## Which of the crystals of space group P4mm has the target basal-plane phonon-limited resistivity at 300 K?

Among 10 crystals of space group P4mm, we want one whose basal-plane phonon-limited resistivity at 300 K comes to 14.67 μΩ cm, within 0.50 μΩ cm. Calculations run one candidate at a time with PBEsol in the unnamed plane-wave code. For each candidate, the Drude plasma energy from earlier calculations is as follows.

<table>
<tr><th>candidate</th><th>Drude plasma energy (eV)</th></tr>
<tr><td>TiWGe2</td><td>5.1</td></tr>
<tr><td>TiTaGe2</td><td>5.4</td></tr>
<tr><td>TaCuW2</td><td>3.9</td></tr>
<tr><td>HfTaV2Ge2</td><td>3.6</td></tr>
<tr><td>TiTaV2Ge2</td><td>3.7</td></tr>
<tr><td>ZrTaV2Ge2</td><td>3.6</td></tr>
<tr><td>PtRhRu2</td><td>8.2</td></tr>
<tr><td>NbAlCuRh</td><td>5.0</td></tr>
<tr><td>Al3CoNiRu</td><td>4.1</td></tr>
<tr><td>Al3NiIrRu</td><td>4.6</td></tr>
</table>

For crystals of space group P4mm, earlier calculations suggest that the Drude plasma energy and the basal-plane phonon-limited resistivity at 300 K tend to move in opposite directions: a higher Drude plasma energy mostly means a lower basal-plane phonon-limited resistivity at 300 K. That guides which candidate to try.

The first candidate is NbAlCuRh, and its basal-plane phonon-limited resistivity at 300 K comes out as 25.65 μΩ cm. The result is too high, so the next Drude plasma energy should be higher. TiTaGe2 has 5.4 eV. It gives 14.55 μΩ cm. With that, the crystal we were after is found, after two runs.